A target minimum optical phonon frequency among crystals of space group R32

Among 9 crystals of space group R32, the aim is to find one whose minimum optical phonon frequency equals 164.49 cm⁻¹ to within 4.00 cm⁻¹. Candidates are calculated one after another with HSE06 in the unnamed plane-wave code. For each candidate, the volume per atom is known from earlier calculations and is given below.

| candidate | volume per atom (Å³) |
|---|---|
| Ag5Sn | 18.592 |
| Ni5Sn | 11.859 |
| Ta2VN3 | 9.967 |
| Al5Mo | 15.179 |
| TaMo2N3 | 10.143 |
| Au5Sn | 18.376 |
| Al2W3Mo3 | 15.081 |
| Pd5Sn | 15.619 |
| Pd3Se2 | 18.781 |

Within crystals of space group R32, earlier results link a larger volume per atom to a smaller value of minimum optical phonon frequency in most cases. The candidates are chosen accordingly.

1. The calculation for Pd5Sn, taken first, yields 65.87 cm⁻¹.
2. Too low a value calls for a smaller volume per atom, so TaMo2N3 (10.143 Å³) follows. It gives 167.11 cm⁻¹.

The crystal therefore meets the requirement, and no further candidate is examined.